At which biaxial strain in the (0001) plane does the density of AlInSbP (R3m) reach 4.60 g/cm³, within 0.01 g/cm³? I answer this with PBEsol calculations in VASP. The workflow only runs at a fixed set of settings, so I can choose among -2.4, -1.2, 0, +1.2 and +2.4 % and no other values.

The run at +1.2 % comes first and gives 4.45 g/cm³. At this point the result was too low. It is known that stretching a crystal usually lowers its density, so the next run used 0 % and gave 4.53 g/cm³. Drawing a straight line through the last two points, I expect the target at about −1.0 %. The run at −1.2 %, the nearest setting, gives 4.60 g/cm³. With 4.60 g/cm³ at −1.2 %, the target of 4.60 g/cm³ is reached within tolerance after three runs.